Among 11 crystals that contain germanium, we look for one with an effective electron mass of 0.177 mₑ, within 0.020 mₑ, calculating the effective electron mass with PBEsol in VASP 6.6.1 for one candidate at a time. For reference, the table below lists the band gap of each candidate, taken from earlier calculations.

<table>
<tr><th>candidate</th><th>band gap (eV)</th></tr>
<tr><td>Nb2GeO6 (R3)</td><td>1.96</td></tr>
<tr><td>Al4GeSb2Te (I-42m)</td><td>0.92</td></tr>
<tr><td>HfGeO4 (P-42_1m)</td><td>2.51</td></tr>
<tr><td>Mg2Ge2SbAs3 (C2)</td><td>0.46</td></tr>
<tr><td>Mg2HfGeO6 (Cm)</td><td>3.04</td></tr>
<tr><td>Hf2Ge3SnO9 (P3m1)</td><td>2.64</td></tr>
<tr><td>ZrSiGe2O8 (P3m1)</td><td>3.23</td></tr>
<tr><td>ZrGe2SnO8 (Pmm2)</td><td>0.92</td></tr>
<tr><td>Zn2Cd2Ge3SnO12 (R3)</td><td>1.63</td></tr>
<tr><td>HfGeO4 (I-4m2)</td><td>3.03</td></tr>
<tr><td>LiAlGeO4 (I-4)</td><td>3.98</td></tr>
</table>

Earlier work on crystals that contain germanium shows that their band gap and effective electron mass mostly rise together: a larger band gap tends to mean a larger effective electron mass. This informs our choice.

For HfGeO4 (P-42_1m), the first candidate, we obtain 0.424 mₑ.

This is too high, so we turn to a crystal with a smaller band gap: Nb2GeO6, whose band gap is 1.96 eV. It gives 2.782 mₑ.

Contrary to the rule of thumb, Nb2GeO6 takes us further from the target. The band gap evidently does not decide everything, and the search goes on. To bring the result down, we pick a crystal with a smaller band gap, namely Al4GeSb2Te (0.92 eV), and obtain 0.189 mₑ.

This is close enough to 0.177 mₑ to satisfy the tolerance, and we take this crystal as the result.